This search fixes the share of Sc replaced by Al for which YSc3Ga2N6 (Pmm2) reaches a lattice parameter a of 3.033 Å, give or take 0.008 Å. Calculations: PBE, VASP 6.6.1. The setup allows runs at 0, 33.3, 66.7 and 100 % and at no other settings.

We begin with 66.7 %, which yields 3.065 Å. The result lies above the target. To find out which way to go, we run at 33.3 % and get 3.141 Å. Wrong direction. The next run at 100 %, on the opposite side, gives 3.032 Å. This is within the tolerance, so the search stops here.